### Search over pressure for a target volume per atom of Y2TaNbO8 (P2)

For Y2TaNbO8 (P2), the pressure is varied until the volume per atom is within 0.04 Å³ of 11.25 Å³. All runs use PET-OMAD-S in UPET. The data set contains runs at 0, 4, 8 and 12 GPa and at no other settings.

A first calculation at 0 GPa gives 12.06 Å³. The current value is too high. Since pressure lowers the volume per atom, the next setting is 4 GPa, which gives 11.76 Å³. A straight line through the last two runs reaches the target at about 10.8 GPa. The nearest available setting is 12 GPa, which gives 11.25 Å³. The result matches 11.25 Å³ within the tolerance. The search ends after three runs.

The following table lists every run described above, in order of execution.

```
pressure (GPa)  volume per atom (Å³)
0                              12.06
4                              11.76
12                             11.25
```